This section describes a search among 15 crystals of space group R-3m for a mean nearest-neighbour distance of 3.04 Å, with a tolerance of 0.05 Å. Calculations are performed with PBE in VASP, one candidate at a time. For all candidates, the mean atomic mass is available in advance, as listed below.

| candidate | mean atomic mass (u) |
|---|---|
| Al3Ga4InN8 | 37 |
| La2AlRu3 | 101 |
| SnPbSe2 | 121 |
| InPb | 161 |
| KCrS2 | 39 |
| BaSrO2 | 64 |
| EuZnTe2 | 118 |
| BaMgC2O6 | 28 |
| Mn2PBr | 55 |
| Ca2TeO | 56 |
| TiWC2 | 64 |
| BaNb2P2O11 | 35 |
| ZrNiSi4 | 44 |
| Zn6GaBi | 84 |
| Zr3Hf2S10 | 63 |

Earlier results for crystals of space group R-3m show that those with a higher mean atomic mass mostly have a larger mean nearest-neighbour distance. This is used to guide the choice of candidates.

A first calculation is made for Zr3Hf2S10, yielding 2.69 Å. A higher mean atomic mass is sought in the next candidate because the last result lies below the target. This leads to Zn6GaBi, with 84 u, which gives 2.70 Å. The last result falls short of the target. A candidate with a higher mean atomic mass is therefore calculated: EuZnTe2 (118 u), which yields 3.04 Å. This crystal is therefore accepted as the one looked for, and the search is concluded.